The aim is to find the biaxial strain in the (0001) plane at which HfTiTaN3 (P-3m1) has a volume per atom of 10.32 Å³, to within 0.02 Å³. The runs use LDA in the unnamed plane-wave code. Only the settings -1.5, -0.75, 0, +0.75 and +1.5 % are available, so the search is limited to these values.

At -0.75 %, the first result is 10.10 Å³. The current value is too low. From physics, stretching a crystal usually gives it more volume. That points us to +0.75 %, and the run gives 10.26 Å³. A straight line through the last two runs reaches the target at about +1.31 %. The nearest available setting is +1.5 %, which gives 10.33 Å³. The result matches the target within the tolerance, so we stop here.